Using PBEsol in VASP 6.6.1, we go through 13 crystals of space group I4/mmm one by one, looking for a maximum zone-centre phonon frequency without LO shift of 173.4 cm⁻¹ within 20.0 cm⁻¹.

Below is the volume per atom of each candidate, as found in earlier calculations.

| candidate | volume per atom (Å³) |
|---|---|
| Pt2Si | 15.292 |
| CsBrF | 29.904 |
| SrRh2Ge2 | 18.597 |
| Nb2Mo3 | 16.104 |
| FeCo4 | 10.545 |
| LuCu2Si2 | 14.820 |
| Cs3Rb2I3Br2 | 49.516 |
| CsCr2P2 | 22.290 |
| Sr2ZnP2 | 28.693 |
| ZrPt2Si2 | 15.794 |
| LaCo2B2 | 12.808 |
| CaRu2Ge2 | 17.743 |
| Th2SN2 | 19.045 |

For crystals of space group I4/mmm, earlier calculations suggest that the volume per atom and the maximum zone-centre phonon frequency without LO shift tend to move in opposite directions: a larger volume per atom mostly means a lower maximum zone-centre phonon frequency without LO shift. That guides which candidate to try. The first candidate is Sr2ZnP2, and its maximum zone-centre phonon frequency without LO shift comes out as 414.2 cm⁻¹. The value lies above the target, and Cs3Rb2I3Br2, whose volume per atom of 49.516 Å³ is larger, is tried next. The result is 87.0 cm⁻¹. That is too low, so a crystal with a smaller volume per atom is next: CsBrF, whose volume per atom is 29.904 Å³. It gives 284.1 cm⁻¹. We are closing this search with no hit. Judging by the results so far and the rule we searched by, the volume per atom of the wanted crystal should lie between 29.904 Å³ and 49.516 Å³. None of the untried candidates has a volume per atom in that interval. The closest was Cs3Rb2I3Br2, with 87.0 cm⁻¹.